The aim was to find the biaxial strain in the (001) plane that brings the volume per atom of NaCuS (P4/nmm) to 16.11 Å³, within 0.03 Å³. I calculated it with LDA in SIESTA. I can only run the calculation at the following settings: 0, +1, +2 and +3 %.

The first run, at 0 %, gives 15.74 Å³. The current value is too low. From physics, stretching a crystal usually gives it more volume. The next setting is therefore +1 %, and there the value is 15.92 Å³. A straight line through the last two runs reaches the target at about +2.1 %. The nearest setting available is +2 %, which gives 16.11 Å³. That result lies close enough to the target of 16.11 Å³, and the search stops after three runs.